Using GFN1-xTB in tblite 0.8.0, I searched for the biaxial strain in the (010) plane at which Al2GaIn2P5 (Cm) has a mean nearest-neighbour distance of 2.3988 Å, with a tolerance of 0.0020 Å. The calculations were limited to the settings -3, -2, -1 and 0 %. Any answer therefore refers to one of these values rather than to a point in between.

I started at 0 %, which gives 2.4240 Å. It is known that stretching a crystal usually moves its atoms apart. As the result up to this point was too high, this pointed towards -1 %, which gave 2.4115 Å. A linear estimate from the last two runs puts the target at roughly -2.0 %, so the next run was at -2 %, the closest setting available. It gives 2.3987 Å. This lies close enough to the target of 2.3988 Å, and the search was therefore stopped after three runs.

For reference, every run is summarised in the following table in the order it was performed.

<table>
<tr><th>strain (%)</th><th>mean nearest-neighbour distance (Å)</th></tr>
<tr><td>0</td><td>2.4240</td></tr>
<tr><td>-1</td><td>2.4115</td></tr>
<tr><td>-2</td><td>2.3987</td></tr>
</table>